We determine, with PBE in SIESTA, the strain along [100] under uniaxial stress at which YAsO4 (I4_1/amd) attains a volume per atom of 13.576 Å³ to within 0.010 Å³. The accessible settings are restricted to -0.8, 0, +0.8 and +1.6 %.

A first calculation at 0 % yields 13.653 Å³. The current value is too high, and stretching a crystal usually gives it more volume. The search therefore moves to −0.8 %, with 13.579 Å³. This is within tolerance, and the search ends.